This part searches for a value of the biaxial strain in the (111) plane that brings the birefringence of SiC (zinc blende) to 0.0162. Results within 0.0030 count as a match. The method is PBEsol, and the program is VASP 6.6.1. The set of possible settings is -1, 0, +1 and +2 %, and no others can be run.

I started at 0 %. This gives 0.0000. This is too low. One result is not enough to tell which way to change the setting. I therefore tried +2 %, which gives -0.0363. Following a straight line through the last two points, the target lies near −0.9 %. The next run is therefore at −1 %. It gives 0.0168. This is within the tolerance. The search is complete.